Which biaxial strain in the (10-10) plane gives MgZn2O3 (P3m1) a strain normal to the plane of 1.6 %? The tolerance is 0.3 %. Runs with PET-OMat-S+D3(BJ) in UPET 0.3.1 settle this. The permitted settings are -3, -1.5, +1.5 and +3 %. Runs at other settings are not possible.

The first run, at -3 %, gives 3.4 %.

The value so far is too high. It is known that a crystal that is stretched in a plane usually gets thinner across it. The next setting is chosen on the side this points to. That setting is +1.5 %. It gives -1.5 %.

A straight line through the two latest points reaches the target at roughly -1.3 %. The setting -1.5 % comes closest. The run there gives 1.7 %.

The result matches the target of 1.6 % within the tolerance. The search stops after three runs.